Using the unnamed code with r2SCAN, candidates from 8 crystals with the Heusler structure that contain tin are calculated one by one until one has a Young's modulus of 96.7 GPa within 6.0 GPa.

The volume per atom of each candidate is known from earlier calculations, as listed below.

```
candidate  volume per atom (Å³)
FeRu2Sn                   14.78
LiCo2Sn                   12.68
MnNi2Sn                   13.64
Ni2AgSn                   14.34
Ni2AuSn                   14.42
LiPd2Sn                   15.59
Ac2ZnSn                   32.40
TiCo2Sn                   13.89
```

Among crystals with the Heusler structure that contain tin, earlier results show that a larger volume per atom mostly goes with a lower Young's modulus, and the choice follows this.

For Ni2AuSn, the first candidate, the Young's modulus is 83.0 GPa. Since the result falls short of the target, TiCo2Sn follows, with a smaller volume per atom of 13.89 Å³, and yields 233.5 GPa. Since the result exceeds the target, Ni2AgSn follows, with a larger volume per atom of 14.34 Å³, and yields 98.9 GPa. That matches the target of 96.7 GPa, so this is the crystal the search was looking for. Total: three runs.